## Setting the maximum zone-centre phonon frequency without LO shift of SrHfO3 (cubic perovskite) through the pressure

For SrHfO3 (cubic perovskite), we look for the pressure giving a maximum zone-centre phonon frequency without LO shift of 643.1 cm⁻¹, accepting results within 3.0 cm⁻¹. The calculations use PBE in GPAW. Runs are possible at 0, 2, 4 and 8 GPa and at no other setting.

Starting at 4 GPa gives a value of 612.3 cm⁻¹. The result falls short of the target. To establish the direction, a further run is made at 0 GPa, returning 579.0 cm⁻¹.

Drawing a straight line through the two most recent points suggests about 7.7 GPa. The closest setting that can be used is 8 GPa, yielding 643.5 cm⁻¹. As this falls within the tolerance, the search is complete after three runs.